To find the isotropic strain that gives PbO2 (rutile) a pressure of -8.2 GPa within 0.4 GPa, I ran PBEsol calculations in the unnamed code. Settings other than +0.6, +1.2, +1.8, +2.4 and +3 % cannot be run.

Run one, at +1.8 %: -6.4 GPa.

The value so far is too high. Since compressing the lattice raises the pressure, the next run was +3 %, which gave -9.6 GPa.

A linear estimate through the last two runs gives about +2.47 %. +2.4 % is the nearest setting there, with -8.0 GPa.

This meets the target of -8.2 GPa within the tolerance, and the search stops after three runs.